We seek the biaxial strain in its plane at which Zr2P2BrCl (single layer) has a mean nearest-neighbour distance of 2.6239 Å, to within 0.0020 Å, and determine it with AM05 calculations in SIESTA. Only a discrete set of settings can be examined here, namely -2, -1, 0, +1 and +2 %.

A first calculation at -2 % yields 2.6063 Å.
It helps here to recall that stretching a crystal usually moves its atoms apart. The value obtained so far is too low, so the next run uses -1 %, on the side this indicates, and yields 2.6236 Å.
This is close enough to the target, and no further run is needed.